Biaxial strain in the (010) plane as a control on the density of ZrHf2TiSi4 (Pm)

We sought the biaxial strain in the (010) plane at which the density of ZrHf2TiSi4 (Pm) reached 7.67 g/cm³ to within 0.01 g/cm³, using PET-OMAD-S calculations in UPET 0.3.1. Runs were possible only at -1.6, -0.8, 0, +0.8 and +1.6 %.

The search began at +1.6 %, with a result of 7.58 g/cm³.

So far the value had been too low. As stretching a crystal usually lowers its density, the search continued at +0.8 %, where the result was 7.65 g/cm³.

The direction was right but the step too small, so we tried -0.8 %. This gave 7.79 g/cm³.

With the target between the values at -0.8 % and +0.8 %, the next choice was 0 %. This gave 7.72 g/cm³.

Between the neighbouring settings 0 % and +0.8 % the result passed the target of 7.67 g/cm³, but both values were outside the tolerance. We therefore recorded +0.8 %, whose value of 7.65 g/cm³ was closest, and noted that a straight line between the two results reached the target at about +0.57 %.